Which of 8 sheets that contain selenium has a minimum direct gap of 1.615 eV, within 0.040 eV? The minimum direct gap is calculated with PBE+D3(BJ) in GPAW 26.7.0, one candidate at a time. For each candidate, the mean nearest-neighbour distance from earlier calculations is:

| candidate | form | mean nearest-neighbour distance (Å) |
|---|---|---|
| BiAsTeSe2 | parallel, Te over Se | 2.83 |
| Ga4TeSe3 | single layer | 2.49 |
| HfSe2 | parallel, Se over a deeper Se | 2.67 |
| GaInSeS | turned 180°, Se over In | 2.51 |
| BiAsTe2Se | 2 layers | 2.91 |
| Sb2TeSeS | 3 layers | 2.85 |
| Sb2As2Te5Se | single layer | 2.84 |
| WMo3Se7S | single layer | 2.50 |

Within sheets that contain selenium, earlier results show mean nearest-neighbour distance and minimum direct gap mostly moving in opposite directions, a larger mean nearest-neighbour distance with a smaller minimum direct gap. This guides the search. For WMo3Se7S, the first candidate, the minimum direct gap is 1.522 eV. The result lies below the target, so Ga4TeSe3 is tried next, as its mean nearest-neighbour distance is smaller (2.49 Å). It gives 1.623 eV. This meets the target within the tolerance, so the search ends here with this crystal.